The question here is the pressure at which Na2MgC2O6 (R-3) attains a static permittivity of 7.4, within 0.2, and it is answered by calculations with PBE in VASP. Runs could be performed at 0, 2.5, 5 and 7.5 GPa and at no other settings.

At 5 GPa, the first run yields 6.4. Too low as it stands, the result leaves the direction open, so the next run is placed at 2.5 GPa. It gives 6.8. A straight line through the last two runs reaches the target at about −1.3 GPa. The nearest available setting is 0 GPa, which gives 7.7. The search therefore ends without a match. Its closest result is 7.7, obtained with 0 GPa. The target of 7.4 lies between the results for 0 GPa and 2.5 GPa, and a straight line through them would reach it at roughly 0.8 GPa.